**Share of Li replaced by Na required for a target mean nearest-neighbour distance of Li2NbSbO6 (R3)**

At which share of Li replaced by Na does the mean nearest-neighbour distance of Li2NbSbO6 (R3) reach 2.0140 Å, within 0.0040 Å? Calculations with PBE in the unnamed plane-wave code answer this. Runs can be performed at 0, 25, 50, 75 and 100 % and at no other setting.

The search begins at 100 %, giving 2.0722 Å.

With the first run at an extreme setting giving too high a value, the search can continue on one side only. It continues with 50 %, which gives 2.0143 Å.

The target 2.0140 Å is met within the tolerance, which ends the search after two runs.